For NbWTeSe3 (P3m1), we look for the biaxial strain in the (0001) plane that gives an in-plane stress of −3.8 GPa, accepting a deviation of 0.5 GPa. The runs are done with the unnamed code at the PBE+D3(BJ) level. For this question, only the settings -3, -1.5, +1.5 and +3 % are open to us in the runs.

At +1.5 %, the first calculation gives 2.6 GPa.
Known from physics: more stretching needs more tensile stress. With the current value too high, the search moves to −1.5 % and obtains −2.5 GPa.
The direction was right, but the step was too short. The next run is at −3 %, further on. It gives −4.1 GPa.
This lies within the tolerance around the target of −3.8 GPa, so the search ends after three runs.